This memo sets out a search among 8 crystals of space group P4/nmm that contain oxygen for a maximum zone-centre phonon frequency without LO shift of 1032.85 cm⁻¹ within 20.00 cm⁻¹, calculating one candidate at a time with PET-MAD-S 1.6 in UPET.

The table below lists the volume per atom of every candidate, as obtained in earlier calculations.

```
candidate  volume per atom (Å³)
HfSiO                     12.91
LiLaSO                    17.64
LaAgSO                    18.73
WO3                       13.89
NaLaMoO5                  16.00
WMoO6                     14.08
CsLaMoO5                  18.95
LaCuSO                    16.75
```

In crystals of space group P4/nmm that contain oxygen, earlier calculations show the maximum zone-centre phonon frequency without LO shift tending to be lower when the volume per atom is larger. Candidates are chosen with this in mind. First candidate: NaLaMoO5, giving a maximum zone-centre phonon frequency without LO shift of 871.90 cm⁻¹. Next comes WMoO6, chosen for its smaller volume per atom of 14.08 Å³ because the last result was too low, and it yields 1022.74 cm⁻¹. This is the crystal sought, and the search ends after two runs.